At which pressure does the lattice parameter a of Al2Ga2Se3S (P3m1) reach 3.5929 Å, within 0.0060 Å? Calculations with PBE+D3(BJ) in ABINIT answer this. Calculations are available only at 0, 1.5, 3 and 6 GPa.

A first run at 1.5 GPa yields 3.6722 Å.

So far the result is too high, and pressure usually shortens the lattice parameters. The search therefore continues with 3 GPa, giving 3.6441 Å.

By a straight line through the last two points the target lies at about 5.7 GPa. The run at 6 GPa, nearest to it, gives 3.5935 Å.

The search therefore ends, since the result is within the tolerance.

Below, each run appears in the order in which it was made.

<table>
<tr><th>pressure (GPa)</th><th>a (Å)</th></tr>
<tr><td>1.5</td><td>3.6722</td></tr>
<tr><td>3</td><td>3.6441</td></tr>
<tr><td>6</td><td>3.5935</td></tr>
</table>